Calculations at the PBEsol level in VASP were used to locate the share of Ca replaced by Cd at which CaF2 (fluorite) attains a mean nearest-neighbour distance of 2.3501 Å, to within 0.0007 Å. Runs can be carried out only at 0, 25, 50, 75 and 100 %, with no intermediate settings.

The search starts at 75 % with a result of 2.3403 Å. With the value below the target and only one point available, we added a run at 100 %, which yields 2.3366 Å. According to a linear estimate from the last two runs, the target is reached at about 9 %. At 0 %, the closest available setting, we find 2.3497 Å. This agrees with the target of 2.3501 Å within the tolerance, and the search therefore ends here.